# Matching a set effective hole mass among crystals that contain cadmium

Among 13 crystals that contain cadmium, one with an effective hole mass of 0.27 mₑ, within 0.02 mₑ, is sought. Each candidate gets its own PBE calculation in VASP. From earlier calculations, band gap for each candidate is as follows.

| candidate | structure | band gap (eV) |
|---|---|---|
| Mg2Cd6Se5S3 | Cm | 0.9 |
| Zn2Cd3S5 | R3m | 1.2 |
| ZnBeCd3Te4Se | C222 | 0.9 |
| MgCd5Te3Se2S | Cm | 0.5 |
| Be3CdSe2S2 | P3m1 | 2.2 |
| Mg3Cd3Te5Se | P3m1 | 1.2 |
| Zn5CdO6 | Cm | 0.4 |
| Cd12Te2Se9S | Cm | 0.5 |
| Mg9Zn2CdO12 | C2/m | 2.8 |
| Mg2ZnCdS4 | P4mm | 0.6 |
| Zn5CdO6 | P-4m2 | 0.3 |
| Mg3Zn2Cd3S8 | C2/m | 0.8 |
| Mg2ZnCdSe4 | P-42m | 1.6 |

In crystals that contain cadmium, band gap is a useful guide, since earlier results mostly pair a larger band gap with a larger effective hole mass. The first candidate is Mg3Zn2Cd3S8. Its effective hole mass comes out as 0.55 mₑ. Since the value is too high, Zn5CdO6 (P-4m2) is tried next for its smaller band gap of 0.3 eV. It gives 0.23 mₑ. The last two results give a linear estimate of about 0.4 eV for the band gap. Among the remaining crystals Zn5CdO6 (Cm) is closest, at 0.4 eV. It gives 0.31 mₑ. Ending the search here. From the results so far and the guiding rule, the wanted crystal should have its band gap between 0.3 eV and 0.4 eV. No candidate left untried falls between these values. Closest so far: Zn5CdO6 (Cm) at 0.31 mₑ.